Which share of Hg replaced by Mg gives HgTe (zinc blende) a mean nearest-neighbour distance of 2.820 Å, within 0.002 Å? Each run is a PBEsol calculation in the unnamed code. The available settings are 0, 25, 50, 75 and 100 %, and no runs can be made at other values.

Initial setting 25 % gives 2.803 Å. This is too low, but one point gives no direction. Trying 50 %, which gives 2.794 Å.

That went the wrong way. Trying 0 % instead gives 2.819 Å. That lies close enough to the target of 2.820 Å, and the search stops here after three runs.